The question is at which biaxial strain in the (010) plane the Fermi velocity of IrRu3 (Pmm2) reaches 5.858 ×10⁵ m/s, within 0.010 ×10⁵ m/s, and r2SCAN calculations in VASP 6.6.1 are used to find it. Runs are only possible at -1.5, -0.75, 0, +0.75 and +1.5 %, so the answer has to come from one of those settings.

The first run, at 0 %, gives 5.995 ×10⁵ m/s. The value is above the target. With only one run there is no way to know which direction helps, so a second calculation at +0.75 % follows and yields 5.934 ×10⁵ m/s. From a straight line through the last two runs, the target should be met at around +1.68 %. The closest setting is +1.5 %, and it gives 5.858 ×10⁵ m/s. That falls within the tolerance, so no further runs are needed.